Among 11 films that contain phosphorus, one with a work function of 5.391 eV is wanted, to within 0.070 eV. The work function is obtained for each candidate in turn with PBE, using GPAW 26.7.0.

For each candidate, the mean nearest-neighbour distance is already known from previous calculations and is tabulated below.

```json
[
  {"candidate": "TaNbAsP(010)", "crystal structure": "Pc", "film": "14.5 Å", "mean nearest-neighbour distance (Å)": 2.5299},
  {"candidate": "KMnP(100)", "crystal structure": "P4/nmm", "film": "9.5 Å", "mean nearest-neighbour distance (Å)": 2.5890},
  {"candidate": "TaAsP(100)", "crystal structure": "C2/m", "film": "12.0 Å", "mean nearest-neighbour distance (Å)": 2.5673},
  {"candidate": "InP(110)", "crystal structure": "rock salt", "film": "5.9 Å", "mean nearest-neighbour distance (Å)": 2.7096},
  {"candidate": "WP2(010)", "crystal structure": "Cmc2_1", "film": "5.6 Å", "mean nearest-neighbour distance (Å)": 2.3186},
  {"candidate": "CoPtW2P2(100)", "crystal structure": "Pmn2_1", "film": "5.9 Å", "mean nearest-neighbour distance (Å)": 2.3172},
  {"candidate": "BP(11-20)", "crystal structure": "R-3m", "film": "4.8 Å", "mean nearest-neighbour distance (Å)": 1.7976},
  {"candidate": "Ta2AsP(010)", "crystal structure": "Imm2", "film": "5.1 Å", "mean nearest-neighbour distance (Å)": 2.5063},
  {"candidate": "CsMn2P2(101)", "crystal structure": "I4/mmm", "film": "7.4 Å", "mean nearest-neighbour distance (Å)": 2.5143},
  {"candidate": "BeGeAsP(11-20)", "crystal structure": "R3m", "film": "5.7 Å", "mean nearest-neighbour distance (Å)": 2.2353},
  {"candidate": "NbVP2(010)", "crystal structure": "Imm2", "film": "9.9 Å", "mean nearest-neighbour distance (Å)": 2.4206}
]
```

Previous work on films that contain phosphorus shows that a larger mean nearest-neighbour distance usually goes with a smaller work function. Within films that contain phosphorus, this serves as a guide when choosing which candidate to calculate.

1. Beginning with InP(110), the result is 4.663 eV.
2. This is too low, so the next candidate has a smaller mean nearest-neighbour distance: Ta2AsP(010), with 2.5063 Å. It gives 4.513 eV.
3. The result for Ta2AsP(010) moved away from the target, against the rule of thumb, so mean nearest-neighbour distance is not all that counts. The search continues. Since the result falls short of the target, CoPtW2P2(100) is chosen next for its smaller mean nearest-neighbour distance of 2.3172 Å. Its value is 4.944 eV.
4. That falls short, so the next candidate is BeGeAsP(11-20), with a smaller mean nearest-neighbour distance of 2.2353 Å. The calculation gives 5.398 eV.

This is the crystal sought, as its value is close enough to 5.391 eV.